Target: an electronic permittivity of 3.821, give or take 0.100. Candidates: 8 crystals that contain oxygen. Method: PBE in ABINIT 10.8.3, one crystal per run. The table lists the band gap of every candidate, taken from earlier calculations.

```
candidate                  band gap (eV)
SrTiO3 (cubic perovskite)          1.865
NbGaO4 (Cmmm)                      1.597
KNO3 (R3m)                         3.001
SrSnO3 (cubic perovskite)          0.944
CdHClO (P6_3mc)                    2.487
ScPO4 (I4_1/amd)                   4.575
MgCO3 (R-3c)                       5.038
SrZrO3 (cubic perovskite)          3.326
```

Among crystals that contain oxygen, a larger band gap has mostly gone with a lower electronic permittivity in earlier results, so the search uses that.

We start with SrSnO3, which gives 4.530.

Above target. Next is NbGaO4, with a larger band gap of 1.597 eV. Result: 5.707.

NbGaO4 went the wrong way, against the rule of thumb. The band gap does not decide everything. We continue. Since that is too high, we pick a crystal with a larger band gap, namely SrZrO3 at 3.326 eV. It gives 4.580.

A straight line through the last two results puts the target at a band gap of about 4.490 eV. Of the candidates left, ScPO4 comes nearest, at 4.575 eV, and gives 3.768.

That settles it. This crystal is the one looked for.